For ZrN (rock salt), the volume per atom depends on biaxial strain in the (001) plane. Which value gives 12.67 Å³, within 0.06 Å³? PBE calculations in VASP decide. Only a limited set of settings is available. It consists of -3, -1.5, 0, +1.5 and +3 %.

Run one is at +1.5 %. It yields 12.42 Å³. We know that stretching a crystal usually gives it more volume. The current value is too low. This points to +3 % as the next setting. The result is 12.71 Å³. The result matches 12.67 Å³ within the tolerance. We stop here. Exactly 12.67 Å³ lies at about +2.79 %, interpolated between runs.